Dependence of the density of Cr4BC (I422) on biaxial strain in the (001) plane

At which biaxial strain in the (001) plane does Cr4BC (I422) reach a density of 7.09 g/cm³, within 0.01 g/cm³? This is determined by calculations with PBEsol in VASP. The data set contains runs at -0.8, 0, +0.8 and +1.6 % and at no other settings.

A first calculation at -0.8 % gives 7.26 g/cm³. The current value is too high. Since stretching a crystal usually lowers its density, the next setting is +0.8 %, which gives 7.13 g/cm³. Fitting a straight line to the last two results puts the target near +1.29 %. The run at +1.6 %, the closest available setting, gives 7.07 g/cm³. The search ends without a match. The target 7.09 g/cm³ lies between the results for the adjacent settings +0.8 % and +1.6 %, and both are outside the tolerance. +1.6 % comes closest (7.07 g/cm³). A straight line between the two results gives about +1.33 %.